This section describes a search among 11 crystals of space group P2_1/m for an electronic permittivity of 4.176, with a tolerance of 0.100. Calculations are performed with PBEsol in VASP, one candidate at a time.

Below, each candidate is listed with its minimum direct gap from earlier calculations.

<table>
<tr><th>candidate</th><th>minimum direct gap (eV)</th></tr>
<tr><td>LaYO3</td><td>4.1</td></tr>
<tr><td>TiSnO3</td><td>2.1</td></tr>
<tr><td>LaCN2Cl</td><td>3.6</td></tr>
<tr><td>LiClO3</td><td>5.1</td></tr>
<tr><td>SrSO3</td><td>4.4</td></tr>
<tr><td>PbSO3</td><td>3.3</td></tr>
<tr><td>CsClO3</td><td>5.5</td></tr>
<tr><td>LaAlO3</td><td>4.3</td></tr>
<tr><td>LaScO3</td><td>3.9</td></tr>
<tr><td>NaClO3</td><td>5.1</td></tr>
<tr><td>KIO3</td><td>3.0</td></tr>
</table>

For crystals of space group P2_1/m, it is known from earlier results that a larger minimum direct gap is mostly accompanied by a lower electronic permittivity. This trend is used to select the next candidate. As the first candidate, CsClO3 is calculated, and its electronic permittivity comes out as 2.318. This result is below the target, so a crystal with a smaller minimum direct gap is taken next: LaScO3, whose minimum direct gap is 3.9 eV. It gives 4.242. This crystal is therefore accepted as the one looked for, and the search is concluded.